For TaVMoO8 (Cm), the question is which pressure gives a lattice parameter c of 3.8065 Å, within 0.0050 Å. Calculations with PBEsol, run in VASP 6.6.1, are used to answer it. Calculations are available only at the following settings: 0, 2.5, 5, 7.5 and 10 GPa.

Run one is made at 0 GPa. It gives 3.9045 Å. The value so far is too high. Since pressure usually shortens the lattice parameters, the next setting to try is 5 GPa, which gives 3.8470 Å. From the last two runs, a linear estimate places the target at roughly 8.5 GPa. The next run is at 7.5 GPa, the closest available setting, and yields 3.8261 Å. A straight line through the last two runs reaches the target at about 9.8 GPa. The nearest available setting is 10 GPa, which gives 3.8073 Å. That result is close enough to the target of 3.8065 Å, and no further runs are needed.